**Screening crystals of space group P4/mmm by density**

Which of 11 crystals of space group P4/mmm has a density of 13.0 g/cm³, within 0.4 g/cm³? We calculate the density for one candidate at a time, with PBE in VASP 6.6.1.

We already know the mean atomic mass for each candidate:

```
candidate,mean atomic mass (u)
Li5GeF,18
OsTe,159
AgB,59
GaSeS2,53
Ag2IBr,106
Ga7As,70
La2Y2O,94
Zn3In4O,84
Ca2Sn2N,66
Li3ZrN2,23
Pd2IrSi2,92
```

Earlier results for crystals of space group P4/mmm show that those with a higher mean atomic mass mostly have a higher density. We use this to guide the choice.

We start with Ca2Sn2N. The result is 4.9 g/cm³. The value falls short. We choose OsTe, whose mean atomic mass of 159 u is higher. The calculation yields 14.3 g/cm³. Too high. Ag2IBr has a lower mean atomic mass, 106 u. Its result is 6.5 g/cm³. The search ends here without a match. The results so far and the search rule place the wanted mean atomic mass between 106 u and 159 u. No untried candidate falls in that range. The closest result is that of OsTe, with 14.3 g/cm³.